Which of 11 crystals of space group Fm-3m that contain oxygen has a Debye temperature of 280 K, within 10 K? We calculated the Debye temperature with PBE in CP2K, one candidate at a time. The candidates and their mean nearest-neighbour distance, taken from earlier calculations, are given below.

```
candidate  mean nearest-neighbour distance (Å)
Ba2TiTaO6                                 2.20
Ba2TiPbO6                                 2.21
Ca6SnPbO2                                 2.65
Ba6SnPbO2                                 3.02
K2NbBiO6                                  2.20
Ca6Ge2SO                                  2.65
Sr6SnPbO2                                 2.83
BaSrZr2O6                                 2.28
Ba2HfPbO6                                 2.28
BaSrHf2O6                                 2.25
Ba2TiSnO6                                 2.20
```

Among crystals of space group Fm-3m that contain oxygen, a larger mean nearest-neighbour distance mostly goes with a lower Debye temperature, according to earlier results. This trend guided the search.

The first calculation, for Ca6Ge2SO, gives 377 K.

The result exceeds the target. Sr6SnPbO2, with its larger mean nearest-neighbour distance of 2.83 Å, gives 278 K.

The result lies within the tolerance. This crystal is the one sought for a target of 280 K, found after two runs.